**A crystal with a chosen band gap from among films with (111) faces that contain fluorine**

This section follows a search among 9 films with (111) faces that contain fluorine for a band gap of 4.85 eV, within 0.20 eV, in which the candidates are calculated one at a time with PBEsol in GPAW 26.7.0. Earlier calculations provide the mean nearest-neighbour distance for every candidate, as collected below.

```
candidate,crystal structure,film,mean nearest-neighbour distance (Å)
SrF2(111),–,"10 Å, F at the surface",2.4826
Si4F(111),–,"13 Å, H-capped, F at the surface",2.0603
SnF2(111),fluorite,10.0 Å,2.3748
Si3F(111),–,"9 Å, H-capped, F at the surface",1.9885
Ge4F(111),–,"13 Å, H-capped, F at the surface",2.1751
Sr3Cl2F4(111),–,"10 Å, Cl at the surface",2.5685
CaF2(111),fluorite,9.4 Å,2.3444
PbF2(111),fluorite,17.0 Å,2.4818
CaClF(111),–,"8 Å, F at the surface",2.7776
```

Earlier results for films with (111) faces that contain fluorine show that those with a larger mean nearest-neighbour distance mostly have a larger band gap as well, and this guides the choice among the candidates.

1. A first calculation, for Si3F(111), gives 0.77 eV.
2. Since the result falls short of the target, we turn to a larger mean nearest-neighbour distance and take SnF2(111), with 2.3748 Å, which gives 2.93 eV.
3. On a linear estimate from the last two results, the target corresponds to a mean nearest-neighbour distance of roughly 2.7182 Å. The closest remaining candidate is CaClF(111), at 2.7776 Å, which yields 4.75 eV.

This meets the target 4.85 eV within the tolerance, and the search among the crystals concludes after three runs.